Task: find the biaxial strain in the (001) plane at which the volume per atom of TiSiO4 (Cmmm) reaches 9.435 Å³, within 0.010 Å³. Each trial is a PET-OMat-S calculation in UPET. Keep in mind that calculations are possible at -1, -0.5, 0, +0.5 and +1 % only.

The search begins at 0 %, which gives 9.361 Å³. So far the result is too low, and it is known that stretching a crystal usually gives it more volume. The search therefore continues with +1 % and obtains 9.497 Å³.

From a linear estimate based on the last two runs, the target lies near +0.54 %. The closest setting we can use is +0.5 %, giving 9.428 Å³. This result lies within the tolerance, and the search ends here.